The pressure required for a chosen elastic constant C33 in AlN (wurtzite)

The problem is to find the pressure at which the elastic constant C33 of AlN (wurtzite) reaches 366.14 GPa, within 0.80 GPa. Calculations with PBEsol in Quantum ESPRESSO are used to answer it. Only the settings 0, 1.5, 3, 4.5 and 6 GPa may be used for runs. Intermediate values are not accessible.

Starting at 0 GPa, we obtain 357.30 GPa.

The first run was placed at one end of the range of settings, and its result came out too low. Only settings on one side are left to try, so the search moves to 1.5 GPa, which gives 361.85 GPa.

Drawing a straight line through the two most recent points, we expect the target at roughly 2.9 GPa. The closest setting we can use is 3 GPa. It gives 366.28 GPa.

The result therefore meets the target within the tolerance. In total, three runs were needed.

The table that follows records each of the preceding runs, listed in the order in which they were carried out.

| pressure (GPa) | C33 (GPa) |
|---|---|
| 0 | 357.30 |
| 1.5 | 361.85 |
| 3 | 366.28 |